The task: among 16 crystals of space group C2/m, find a crystal with a formation energy of -2.059 eV/atom, within 0.100 eV/atom. SIESTA with AM05 calculates one candidate after another.

The known mean atomic mass of all candidates appears in the following table.

```
candidate,mean atomic mass (u)
Li3Zn2SbO6,31
Ta4Co7Cu,100
Hf5As5O2,108
ZrHf5N6,89
AgSbO2,65
Hf5C5O2,82
SrTl2PbI6,146
Sc2Si2O7,23
Nb2O5,38
LaNbSn2O6,57
InAgSn2,115
BaLa2Cl8,64
Na3Ag2Cl5,46
TiTa2NbO8,53
AlFeBi2O6,60
LiAgF,45
```

Among crystals of space group C2/m, a higher mean atomic mass mostly goes with a higher formation energy, as earlier results show. The search uses this to choose its candidates. For BaLa2Cl8, the first candidate, the calculated formation energy is -2.478 eV/atom. Since the value is too low, we choose ZrHf5N6, with a higher mean atomic mass of 89 u. The calculation gives -2.046 eV/atom. ZrHf5N6 reaches -2.046 eV/atom, close enough to -2.059 eV/atom, and so ends the search after two runs.